Which of 14 films that contain magnesium has an ionisation energy of 5.899 eV, within 0.070 eV? Candidates are calculated one at a time with HSE06 in VASP 6.6.1. The structures were not relaxed with the method used here but with r2SCAN.

The table below gives the band gap of each candidate. All values come from earlier calculations.

\begin{tabular}{lrrr}
\hline
candidate & crystal structure & film & band gap (eV) \\
\hline
Mg2TaN3(010) & C2/m & 13.9 Å & 1.168 \\
MgGeP2(010) & Pna2\_1 & 8.2 Å & 2.154 \\
MgCd3O4(010) & Amm2 & 8.6 Å & 1.929 \\
MgZn2Se3(11-20) & P3m1 & 4.1 Å & 3.511 \\
MgHg2Te2S(11-20) & P3m1 & 8.9 Å & 1.849 \\
KMgNiIO6(11-20) & P312 & 10.4 Å & 1.911 \\
MgCdAsCl(11-20) & P3m1 & 6.6 Å & 1.452 \\
MgH2(001) & rutile & 9.0 Å & 4.513 \\
Mg2C(110) & antifluorite & 11.5 Å & 1.184 \\
MgZnCd3Te5(11-20) & R3m & 9.0 Å & 2.426 \\
MgTe(11-20) & wurtzite & 6.9 Å & 3.479 \\
Mg2Cd3Te5(11-20) & R3m & 4.6 Å & 3.064 \\
MgZn2CdS4(010) & Cm & 5.9 Å & 3.656 \\
MgScGaO4(11-20) & R3m & 6.6 Å & 4.741 \\
\hline
\end{tabular}

The choice of candidates is guided by earlier results for films that contain magnesium. In these, the ionisation energy is mostly higher when the band gap is larger. The first calculation, for Mg2C(110), gives 4.302 eV. Since the value is too low, MgZn2CdS4(010) is taken next for its larger band gap of 3.656 eV. The result is 6.819 eV. A straight line through the last two results puts the target at a band gap of about 2.752 eV. Of the remaining candidates, Mg2Cd3Te5(11-20) comes nearest, with 3.064 eV. It gives 6.125 eV. Since the value is too high, MgZnCd3Te5(11-20) is taken next for its smaller band gap of 2.426 eV. The result is 5.901 eV. The crystal therefore meets the target. No further candidates were examined.